Matching a required minimum direct gap within a set of crystals of space group R3m

Let us find, among 8 crystals of space group R3m, one whose minimum direct gap is 1.76 eV within 0.05 eV. We calculate the candidates one by one with HSE06@PBE in GPAW 26.7.0. Before these calculations, the crystal structures had been relaxed with PBE+D3(BJ). For every candidate the mean atomic mass is already known. Here it is:

| candidate | mean atomic mass (u) |
|---|---|
| W4SeS7 | 86.56 |
| HgPbS2 | 117.98 |
| Mg2PI | 51.62 |
| RbKBr2O8 | 34.36 |
| Bi2Te2Se | 150.43 |
| Mg2AsI | 62.61 |
| SbAsTe2S | 96.79 |
| Mg2SbI | 74.32 |

To choose the next candidate, we use a trend from earlier results for crystals of space group R3m: where the mean atomic mass is higher, the minimum direct gap is mostly smaller.

1. First up is RbKBr2O8, with a result of 4.95 eV.
2. Since the result exceeds the target, the next candidate has a higher mean atomic mass. This is HgPbS2 (117.98 u), which gives 1.79 eV.

That is close enough. HgPbS2 gives 1.79 eV, and the target of 1.76 eV is met after two runs.